For InAs (zinc blende), we search for the biaxial strain in the (111) plane that brings the volume per atom to 28.308 Å³, allowing a deviation of 0.060 Å³. All runs use GFN1-xTB in tblite. Only the following settings are available for runs: -1.2, 0, +1.2 and +2.4 %.

At +2.4 %, the starting point, the result is 28.801 Å³. At this stage the value is too high. Physics helps with the next step: stretching a crystal usually gives it more volume. We therefore choose +1.2 %, which gives 28.477 Å³.

The last step went the right way but not far enough, so we go further, to -1.2 %. This gives 27.824 Å³. Since the target falls between the values at -1.2 % and +1.2 %, the next run is at 0 %, in between. The result is 28.158 Å³. The available settings 0 % and +1.2 % are neighbours, and the target of 28.308 Å³ lies between their results, yet neither result is within the tolerance. The closest of the two is 0 %, with 28.158 Å³. A straight line between the two results reaches the target at about +0.6 %.